For ZrTiN2 (P-6m2), we searched for the biaxial strain in the (10-10) plane yielding a Fermi velocity of 5.061 ×10⁵ m/s within 0.020 ×10⁵ m/s, with each run calculated at the LDA level in VASP 6.6.1. Runs can be carried out only at 0, +1, +2 and +3 %, with no intermediate settings.

We began at 0 %, which yields 5.396 ×10⁵ m/s. With the first run placed at one end of the range of settings and its result too high, all remaining candidates lie on a single side. Among them, +1 % comes next, and it gives 5.228 ×10⁵ m/s. According to a linear estimate from the last two runs, the target is reached at about +2.0 %. At +2 %, the closest available setting, we find 5.066 ×10⁵ m/s. After three runs, the setting +2 % yields 5.066 ×10⁵ m/s, which satisfies the target of 5.061 ×10⁵ m/s.